VASP calculations with r2SCAN guide the search. The target is a mean nearest-neighbour distance of 1.993 Å for BP (zinc blende), within 0.003 Å. We vary the biaxial strain in the (001) plane. Our data set gives results at -3, -1.5, 0, +1.5 and +3 % only.

Run one uses 0 % and yields 1.962 Å.

Here stretching a crystal usually moves its atoms apart. Our result is too low, so +1.5 % is the sensible next step. It yields 1.978 Å.

The last two runs give a linear estimate of about +2.9 %. We choose +3 %, the closest setting, and find 1.994 Å.

This lies within the tolerance of the target, so the search ends.